For NbSn2Se3S3 (P3m1), which biaxial strain in the (0001) plane brings the mean nearest-neighbour distance to 2.6290 Å, within 0.0020 Å? We calculate it with rev-vdW-DF2, using CP2K. Any run has to use one of -4.5, -3, -1.5 and 0 %. Settings in between are not available.

Run one, at 0 %: 2.6445 Å. So far the result is too high. The physics helps here: stretching a crystal usually moves its atoms apart. Following that, we run −3 % and obtain 2.6163 Å. From the last two runs, a straight line gives about −1.6 %. Closest available is −1.5 %, which gives 2.6302 Å. This is close enough to 2.6290 Å, within the tolerance. The search ends after three runs.